A target work function among films with (100) faces that contain molybdenum

Calculations with PBE in GPAW are made, candidate by candidate, to find which of 11 films with (100) faces that contain molybdenum reaches a work function of 4.02 eV within 0.04 eV. The table below lists the mean nearest-neighbour distance of each candidate, taken from earlier calculations.

| candidate | crystal structure | film | mean nearest-neighbour distance (Å) |
|---|---|---|---|
| MoO2(100) | P4_2/mnm | 4.7 Å | 1.91 |
| WMo(100) | – | 8 Å, Mo at the surface | 2.66 |
| RuW2Mo2(100) | – | 13 Å, Ru at the surface | 2.61 |
| W2MoSi6(100) | C2/m | 3.9 Å | 2.52 |
| Al2WMoSi2(100) | – | 8 Å, Al at the surface | 2.61 |
| Ni2WMo2(100) | C2/m | 15.9 Å | 2.57 |
| MoAs(100) | Pnma | 9.1 Å | 2.55 |
| TiMo(100) | Cmmm | 11.1 Å | 2.63 |
| W2Mo3(100) | C2/m | 6.5 Å | 2.63 |
| WMoSi4(100) | C2/m | 11.8 Å | 2.57 |
| Nb2W2Mo(100) | C2/m | 13.2 Å | 2.66 |

Among films with (100) faces that contain molybdenum, a larger mean nearest-neighbour distance has mostly gone with a smaller work function in earlier results. The choice of candidate is guided by this. The work function of W2Mo3(100), taken first, comes out as 4.12 eV. With the result too high, WMo(100) is calculated next, as its mean nearest-neighbour distance of 2.66 Å is larger. The value obtained is 4.04 eV. This is the crystal that was looked for. The search is concluded after two runs.